**Tuning the formation energy of Na3CuI4 (P-43m) by share of Na replaced by Ag**

We searched for the share of Na replaced by Ag that brings the formation energy of Na3CuI4 (P-43m) to -0.67 eV/atom within 0.04 eV/atom, calculating each setting with PET-MAD-S 1.6 in UPET 0.3.1. Calculations are available only at 0, 33.3, 66.7 and 100 %, so the answer is limited to these settings.

We started at 100 %, which gives -0.39 eV/atom. With the first run at an extreme setting giving too high a value, there was only one way to go, and 66.7 % was run next, giving -0.65 eV/atom. The result falls within the tolerance, so no further runs are needed. In total the search took two runs.